My aim was to find a crystal among 11 crystals that contain molybdenum with a formation energy of −0.834 eV/atom, allowing a deviation of 0.080 eV/atom. Each candidate was calculated separately with rev-vdW-DF2 in VASP. I started from earlier calculations of the mean nearest-neighbour distance, which I collected for all candidates in this table:

```
candidate  structure  mean nearest-neighbour distance (Å)
WMo3O12           Cm                               1.7782
WMo3O8         P-6m2                               2.0398
MoSnSe3S        P3m1                               2.6356
ZrMoSnSe6       P3m1                               2.6611
Ta3MoSe8        Imm2                               2.5847
MoGeSnC          R3m                               2.2376
PdMoTe4         P2/m                               2.7126
WMo3Se7S        P3m1                               2.5205
TiMoSnSe6       P3m1                               2.6137
MoTeO6        P2_1/m                               1.8365
MoTeN3F3          Cm                               1.6807
```

Since earlier results for crystals that contain molybdenum show that a larger mean nearest-neighbour distance mostly means a higher formation energy, I used the mean nearest-neighbour distance to decide where to look next.

I began the search with MoSnSe3S and obtained −0.328 eV/atom. Because the result was too high, I looked for a smaller mean nearest-neighbour distance and chose WMo3Se7S at 2.5205 Å. I got −0.690 eV/atom. To bring the result down, I went to MoGeSnC, which has a smaller mean nearest-neighbour distance (2.2376 Å). Its result was 0.550 eV/atom. Against my expectation, MoGeSnC moved the result away from the target. So other things besides the mean nearest-neighbour distance must play a role, and I carried on. To bring the result down, I went to MoTeN3F3, which has a smaller mean nearest-neighbour distance (1.6807 Å). Its result was −0.835 eV/atom. This crystal matches the target of −0.834 eV/atom within the tolerance, which ended my search.